Which share of Ni replaced by Pt gives Ni (fcc) a net spin moment per atom of 0.26 μB? We accept results within 0.02 μB. The calculations use VASP 6.6.1 with PBE. We can only run the calculation at 0, 25, 50 and 75 %. No other settings are available.

We begin with 0 % and obtain 0.64 μB. The first run used the setting at one end of the range, and its result was too high. Only settings on one side remain. The next run uses 50 % and gives 0.54 μB. The step helped, but too little. A run further on, at 75 %, gives 0.25 μB. This meets the target. The search is over after three runs. If we interpolate between the runs, we get 0.26 μB exactly at about 74.1 %.